# Finding the biaxial strain in the (001) plane that gives ZrHfO4 (I4_1/a) the wanted birefringence

The task is to find out at which biaxial strain in the (001) plane the birefringence of ZrHfO4 (I4_1/a) equals -0.104, within 0.002, using calculations with PBEsol in VASP. For this question, the runs are limited to -1, -0.5, 0, +0.5 and +1 %. Other settings cannot be computed here.

The calculation at 0 % comes first and gives -0.116. This value is below the target. With only one run, we cannot yet tell which direction helps, so we try +1 % next and get -0.140. With a straight line through the two latest results, we expect the target near -0.50 %. The nearest setting we have is -0.5 %, and there we get -0.104. That is close enough to the target of -0.104, so the search stops here after three runs.

For an overview, the following table collects all the runs in the order they were carried out.

\begin{tabular}{lr}
\hline
strain (\%) & birefringence, extraordinary less ordinary index \\
\hline
0 & -0.116 \\
1 & -0.140 \\
-0.5 & -0.104 \\
\hline
\end{tabular}